## Hf2GeSnO8 (Cmmm): finding the biaxial strain in the (010) plane that gives the wanted mean nearest-neighbour distance

We look for the biaxial strain in the (010) plane at which the mean nearest-neighbour distance of Hf2GeSnO8 (Cmmm) reaches 2.0009 Å, within 0.0020 Å, and answer this with PBEsol calculations in VASP 6.6.1. We restrict the search to -1.5, -0.75, 0, +0.75 and +1.5 %, since the setup allows runs at these settings only.

We begin with a run at 0 %, which gives 1.9777 Å.

The result so far is too low. Since stretching a crystal usually moves its atoms apart, the search moves to +1.5 %, which gives 2.0007 Å.

This lies within the tolerance, and the search closes after two runs.